Calculations with r2SCAN in VASP 6.6.1 were used to establish at which biaxial strain in the (001) plane the volume per atom of TiAlPt2 (P4/mmm) comes to 14.56 Å³, with a tolerance of 0.02 Å³. Only the settings -3, -2, -1 and 0 % can be used for the runs.

At 0 %, the first calculation yielded 14.78 Å³.

Because stretching a crystal usually gives it more volume, a result that is too high indicates on which side the next setting lies. -1 % was therefore run, giving 14.68 Å³.

A linear estimate from the last two results places the target near -2.2 %. The closest available setting is -2 %, which gave 14.57 Å³.

The target of 14.56 Å³ is thereby met within the tolerance, and the search was stopped.